Here the goal is a density of 8.65 g/cm³ for HfTiPb2O6 (Pmm2), to within 0.01 g/cm³, by adjusting the biaxial strain in the (001) plane. I did the calculations with SevenNet-l3i5 in SevenNet 0.13.0. I can only run the calculations at -3, -2, -1 and 0 %, so the answer has to come from one of those settings.

I started at 0 % and got 8.78 g/cm³. With the first run placed at one end of the range of settings and its result too high, all remaining candidates lie on a single side. Among them, -1 % comes next, and it gives 8.76 g/cm³. Right direction, not far enough. Going on to -2 % gives 8.66 g/cm³. That falls inside the tolerance, and the search took three runs in total.